Matching a formation energy within crystals of four elements

We search 9 crystals of four elements for a formation energy of -1.776 eV/atom within 0.100 eV/atom, running PBE in Quantum ESPRESSO for one candidate after another.

The mean atomic mass is available for each candidate beforehand:

```
candidate         mean atomic mass (u)
Y4AsClO4 (P2/m)                  53.00
HfCrCN (P4/mmm)                  64.13
In4PClO4 (C2/m)                  58.97
VMn2BiO7 (Cm)                    43.80
LuAl2GaO6 (R3)                   39.47
LiCuAg6O4 (I222)                 65.14
GaCuSn2O6 (R3)                   46.67
Al5GaWO12 (P1)                   30.55
GaIn2SbN4 (Cm)                   59.64
```

Earlier results for crystals of four elements show that those with a higher mean atomic mass mostly have a higher formation energy. This guides the choice of the next candidate.

The search begins with GaIn2SbN4, whose formation energy is 0.220 eV/atom. Since the value is too high, we choose LuAl2GaO6, whose mean atomic mass is lower at 39.47 u. The result is -2.811 eV/atom. The last two results, on a straight line, reach the target at a mean atomic mass of about 46.36 u. We take GaCuSn2O6 (46.67 u), the nearest remaining, and get -1.333 eV/atom. A straight line through the two latest results suggests a mean atomic mass of about 44.51 u. The next run is for VMn2BiO7, at 43.80 u, and gives -1.753 eV/atom. The search therefore ends here, with this crystal as the one sought.